Here we search for the pressure that brings the lattice parameter b of H2C6S2I2O (P-1) to 7.1689 Å within 0.0400 Å, using PET-MAD-S 1.6+D3(BJ) in UPET. Only 0, 1.5, 3 and 4.5 GPa can be chosen as settings for a run.

We begin with 0 GPa, which gives 7.7699 Å.

At this point the value is too high. Recall that pressure usually shortens the lattice parameters. Following this, we move to 3 GPa, which gives 7.1633 Å.

This matches the target of 7.1689 Å within the tolerance, so the search stops after two runs.

By interpolation, the setting for exactly 7.1689 Å is about 2.97 GPa.